This search goes through 12 crystals of two elements looking for a minimum direct gap of 1.0 eV, within 0.2 eV. We run LDA in SIESTA on one candidate at a time. For the geometry, we relied on structures relaxed earlier with PBEsol. For guidance we have the mean atomic mass of all candidates, as follows:

```
candidate        mean atomic mass (u)
Al2O3 (C2/m)                     20.4
Al4C3 (R-3m)                     20.6
CdS (P6_3mc)                     72.2
SiGe5 (P2/m)                     65.2
Si9Ge (Imm2)                     32.5
SiGe3 (P-4m2)                    61.5
AlSb (wurtzite)                  74.4
SiO2 (Pna2_1)                    20.0
Al2O3 (R-3c)                     20.4
Nb2O5 (Pmm2)                     38.0
GeSe (R3m)                       75.8
Si9Sn (I-4m2)                    37.1
```

Previous calculations on crystals of two elements show a pattern: where the mean atomic mass is higher, the minimum direct gap is mostly smaller. This steers our choice.

Starting with SiO2, we get a minimum direct gap of 5.8 eV. To bring the value down to the target, we chose a crystal with a higher mean atomic mass, namely CdS at 72.2 u. The result is 1.1 eV. This meets the target: CdS comes out at 1.1 eV, after two runs.